My question here is which of 15 crystals of space group P6_3/mmc that contain oxygen reaches a volume per atom of 8.07 Å³, with a tolerance of 0.60 Å³. I answered it by calculating candidates one after another with PBE in VASP.

I list here the mean atomic mass of the candidates, a quantity already available for all of them.

```
candidate,mean atomic mass (u)
Ho2O,115
TaHO2,53
Mg5O,23
AuBiO3,91
Sr2TlO3,71
In2Te2O,100
CaO,28
TaAlO3,51
ScHf2O2,87
HfO3,57
TiO3,24
NaHfO,72
LiO,11
ZnSbO2,55
Nb2O,67
```

My choice is guided by earlier results for crystals of space group P6_3/mmc that contain oxygen, in which those with a higher mean atomic mass mostly also show a larger volume per atom. The first candidate is HfO3, with a volume per atom of 9.19 Å³. This is too high, so I turned to a crystal with a lower mean atomic mass: TaAlO3, whose mean atomic mass is 51 u. It gives 10.51 Å³. Against the tendency I had assumed, TaAlO3 moves the value away from the target. This shows that the mean atomic mass does not determine everything. The search continues. Since the value exceeds the target, the next candidate should have a lower mean atomic mass. I chose CaO (28 u) and obtained 16.77 Å³. The result for CaO moved away from the target, contrary to the rule of thumb, so the mean atomic mass is evidently not all that matters. I continue the search nonetheless. Since the value exceeds the target, the next candidate should have a lower mean atomic mass. I chose LiO (11 u) and obtained 8.28 Å³. I stop here, since this crystal meets the target of 8.07 Å³.